### A crystal among crystals of space group Cmmm with the target effective hole mass

Here is how I searched 8 crystals of space group Cmmm for an effective hole mass of 1.32 mₑ, to within 0.06 mₑ. Each candidate was calculated separately with LDA in SIESTA. I should mention that the geometries were relaxed beforehand with PBEsol. For each candidate, the band gap is known from calculations done before:

```
candidate    band gap (eV)
Cs2Sn2BrCl5           0.46
Ba2CaSn3O9            0.76
HfGeO4                1.38
ZrTiO4                2.03
BaSrHf2O6             3.46
SiGeSn2O8             1.16
Cs2Ge2BrCl5           0.48
TiSi3O8               1.60
```

Among crystals of space group Cmmm, a larger band gap has mostly gone with a larger effective hole mass in earlier results. I let that steer which candidate to try.

1. First up was HfGeO4, at 1.67 mₑ.
2. Too high. Next I took Ba2CaSn3O9, whose band gap is smaller (0.76 eV), and got 0.99 mₑ.
3. A straight line through the last two results puts the target at a band gap of about 1.06 eV. Of the crystals left, SiGeSn2O8 comes nearest (1.16 eV), and it gave 1.37 mₑ.

That makes this the crystal I was after, matching 1.32 mₑ closely enough.